Among 16 crystals that contain manganese, I searched for the one whose mean nearest-neighbour distance is 1.56 Å, with a tolerance of 0.03 Å. I calculated the mean nearest-neighbour distance for each candidate in turn using PBEsol in VASP.

I started from the known mean atomic mass of the candidates, listed below.

| candidate | structure | mean atomic mass (u) |
|---|---|---|
| MnNiO3 | R3 | 32.33 |
| MnInNiAu | P4_2/mmc | 106.36 |
| MnTe | NiAs type | 91.27 |
| Mn3AgN | P-4m2 | 57.34 |
| Mn2Fe2Ni | I4mm | 56.05 |
| MnSO4 | Cmcm | 25.17 |
| TaMnB4 | Pmmm | 46.52 |
| Mg3MnZnCdO6 | Cm | 33.47 |
| MnCoO2 | P-3m1 | 36.47 |
| MnAl5Co2Ni2 | P4/mmm | 42.51 |
| Mn3Al4 | Immm | 38.96 |
| Mn9Ni2Pt | P4/mmm | 67.24 |
| Mn4Co4CN | P4/mmm | 48.15 |
| MnInNiAu | F-43m | 106.36 |
| Ca2TiMnO6 | P4/mmm | 27.90 |
| Mn3P4 | Immm | 41.24 |

My choice was guided by a trend in earlier results for crystals that contain manganese: those with a higher mean atomic mass mostly also have a larger mean nearest-neighbour distance.

The search started with MnTe, whose mean nearest-neighbour distance turned out to be 2.78 Å.

To bring the result down, I went to MnSO4, which has a lower mean atomic mass (25.17 u). Its result was 1.58 Å.

I took this crystal as the answer, having made two runs.